### Density of La2MgS4 (spinel) as a function of pressure

This record follows a search for the pressure that brings the density of La2MgS4 (spinel) to 3.92 g/cm³, within 0.01 g/cm³. All runs used PBEsol in VASP 6.6.1. Calculations are available only at the following settings: 0, 1.5, 3 and 4.5 GPa.

At 0 GPa, the first run gives 3.73 g/cm³. Given that the value is too low and that pressure raises the density, the appropriate next setting is 3 GPa. It yields 3.91 g/cm³. This is within the tolerance, so the search stops here.